What biaxial strain in the (001) plane brings the band gap of Rb4GeS4 (P-43m) to 2.28 eV? We accept anything within 0.01 eV and find it with PBEsol calculations in VASP. The settings we can run are -4.5, -3, -1.5 and 0 %, and those are the only ones available to us.

Starting at 0 %, we get 2.22 eV.

Starting at the edge of the available settings gave a value below what we want. Nothing lies past that edge, so the search can only continue inward, with -3 %. That run gives 2.35 eV.

A straight line through the last two runs reaches the target at about -1.4 %. The nearest setting we can use is -1.5 %, and it gives 2.28 eV.

That is within the tolerance, and the search stops after three runs.